Selecting a crystal with a target density of states near the Fermi level from crystals that contain palladium

The question addressed here is which of 8 crystals that contain palladium has a density of states near the Fermi level of 0.152 states/eV per atom, within 0.030 states/eV per atom. The density of states near the Fermi level is calculated with OFR2 in VASP for one candidate at a time. The calculations start from crystal structures that had already been relaxed with r2SCAN. Already known for each candidate is the mean atomic mass, which the following table lists.

| candidate | structure | mean atomic mass (u) |
|---|---|---|
| PdPt | R-3m | 151 |
| AgPd | R-3m | 107 |
| In4AuPd | P4/mmm | 127 |
| NiPdGe2 | P2_1/m | 78 |
| CoPdO2 | R-3m | 49 |
| AuPd | R-3m | 152 |
| CuPd | R-3m | 85 |
| Pd7W | Fm-3m | 116 |

For crystals that contain palladium, earlier results indicate that a higher mean atomic mass mostly comes with a higher density of states near the Fermi level. This relation is used to direct the search.

The first candidate is AgPd, and its density of states near the Fermi level is calculated to be 0.478 states/eV per atom. The result is too high, so a candidate with a lower mean atomic mass is needed, and NiPdGe2, at 78 u, gives 0.343 states/eV per atom. With the value too high, the next choice is CoPdO2, which has a lower mean atomic mass of 49 u and gives 0.146 states/eV per atom. This crystal thus meets the target of 0.152 states/eV per atom, which concludes the search.